For Cd2TeSe (P3m1), I want to know at which share of Se replaced by S the lattice parameter c equals 7.39 Å to within 0.01 Å. I run SevenNet with SevenNet-0 at a series of settings to find out. I have set up calculations at 0, 25, 50, 75 and 100 % only. Settings between these values are not possible.

My first calculation was at 100 %. The result is 7.27 Å. First run: extreme setting, value too low. Remaining settings lie on one side. Run at 50 % gives 7.35 Å. From a straight line through the two most recent points, the target should be near 25 %. Running at 25 %, the closest available setting, gives 7.39 Å. That is close enough to the target of 7.39 Å, and the search ends here.

The runs described in this report are summarised below in the order they were made.

\begin{tabular}{lr}
\hline
share replaced (\%) & c (Å) \\
\hline
100 & 7.27 \\
50 & 7.35 \\
25 & 7.39 \\
\hline
\end{tabular}